This page records a search for the biaxial strain in the (001) plane that brings the density of Ni4Si3Ge (Pm) to 6.814 g/cm³ (tolerance 0.009 g/cm³), using PBEsol as implemented in VASP. The available settings are limited to -3, -2, -1 and 0 %.

A first calculation at 0 % gives a value of 6.693 g/cm³. So far the value is too low. It is known that stretching a crystal usually lowers its density. The search therefore continues with -1 %, and the result is 6.752 g/cm³. The last two runs, joined by a straight line, point to approximately -2.1 %. At -2 %, the closest available setting, the value is 6.811 g/cm³. This value meets the target within the tolerance, and the search is therefore complete.